This section searches 9 crystals of space group P3m1 that contain copper for one with a density of 8.9 g/cm³. A deviation of 0.2 g/cm³ is allowed. Each candidate is calculated separately with PBEsol in the unnamed code.

The following table gives the mean atomic mass of each candidate, which is already known.

| candidate | mean atomic mass (u) |
|---|---|
| Al3NiCuRu | 50.7 |
| HfCuN2 | 67.5 |
| CoCuAg | 76.8 |
| GaNiCu | 64.0 |
| AlNiCu | 49.7 |
| Al6CoNiCu2 | 40.7 |
| InNiCu | 79.0 |
| Zn5CuO6 | 40.5 |
| Co3NiCu8Ag4 | 73.5 |

The choice of candidate follows earlier results. For crystals of space group P3m1 that contain copper, the mean atomic mass and the density mostly rise together.

The first candidate is CoCuAg. Its density comes out as 9.8 g/cm³.

This is too high. The next choice is HfCuN2, which has a lower mean atomic mass of 67.5 u. Its result is 9.7 g/cm³.

This result is too high. So the next candidate should have a lower mean atomic mass. I chose GaNiCu, with a mean atomic mass of 64.0 u. It gives 8.8 g/cm³.

This crystal meets the target. No further candidates need to be checked.